We want to know at what pressure the volume per atom of SrLi2SiO4 (P3_121) comes to 9.96 Å³, give or take 0.06 Å³. To find out, we run PBEsol in VASP. The settings we are able to run are 0, 5, 10 and 15 GPa, and no others.

At 0 GPa, our first calculation gives 11.26 Å³. A value that is too high has to be corrected, and because pressure lowers the volume per atom, the correction means going to 10 GPa. That run gives 10.32 Å³. Fitting a straight line to the last two points gives about 13.8 GPa. The closest setting we can use is 15 GPa, with a result of 9.98 Å³. The result lies within the tolerance, which completes the search.

To keep track of what was done, the runs are summarised here in the order they were made.

| pressure (GPa) | volume per atom (Å³) |
|---|---|
| 0 | 11.26 |
| 10 | 10.32 |
| 15 | 9.98 |